Using MACE-MPA-0 in MACE, I calculate the longitudinal speed of sound of 9 crystals of space group C2/m that contain iridium one at a time until one reaches 5.41 km/s within 0.05 km/s. The candidates and their known mean atomic mass are as follows.

```
candidate    mean atomic mass (u)
Pd2RhIr                    126.99
IrRu3O8                     51.95
Ti2Co3Pt2Ir                106.86
Fe4NiPtIr2                 107.70
Co2NiIrSi8                  49.45
Co3Ir2Si10                  56.14
Ti2Co3PtIr2                106.51
Co5NiIr2                    92.22
Ir6Ru                      179.20
```

Earlier results for crystals of space group C2/m that contain iridium show that those with a higher mean atomic mass mostly have a smaller value of longitudinal speed of sound. I use this to choose the next candidate. The first candidate is Fe4NiPtIr2, with a longitudinal speed of sound of 4.83 km/s. Below the target. A crystal with a lower mean atomic mass comes next, Co3Ir2Si10 with 56.14 u, giving 5.95 km/s. From the last two results, a linear estimate puts the target at a mean atomic mass of about 81.00 u. Among the remaining crystals, Co5NiIr2 is closest with 92.22 u. It gives 5.68 km/s. The result is above the target. Next is Ti2Co3Pt2Ir, with a higher mean atomic mass of 106.86 u, which gives 5.60 km/s. No untried candidate has a mean atomic mass in the window from 106.86 u to 107.70 u, which is where the results and the search rule point. I therefore end the search after four runs. The nearest value came from Ti2Co3Pt2Ir: 5.60 km/s.